Let's find which of 8 crystals of three elements reaches a maximum instantaneous d-shell moment of 1.07 μB, within 0.08 μB. The maximum instantaneous d-shell moment of each candidate comes from PBEsol+DMFT in w2dynamics, one at a time. We took the structures as relaxed with PBEsol and then ran the calculations on them. The calculations assume a paramagnet at 600 K.

The table below lists the maximum lasting d-shell moment for every candidate, taken from earlier calculations.

```
candidate	structure	max. lasting moment of a d shell (μB)
CaMn2P2	P-3m1	1.8
Mg2NiTe3	P6_322	0.4
MnNiSn	P6_3/mmc	3.2
Zn3CuO4	Pm-3m	0.9
Mn2GaCo	F-43m	2.6
Nd2NiO4	I4/mmm	1.8
GaCo3Ge2	P6/mmm	0.3
La2CuO4	I4/mmm	0.2
```

We can lean on what is known for crystals of three elements. There, those with a larger maximum lasting d-shell moment have mostly shown a larger maximum instantaneous d-shell moment, and this guides the choice. The first candidate is La2CuO4, which gives 0.74 μB. The result is below the target, so we pick a crystal with a larger maximum lasting d-shell moment, namely Mg2NiTe3 at 0.4 μB, and get 1.03 μB. This result falls within the tolerance, which makes this crystal the one being looked for.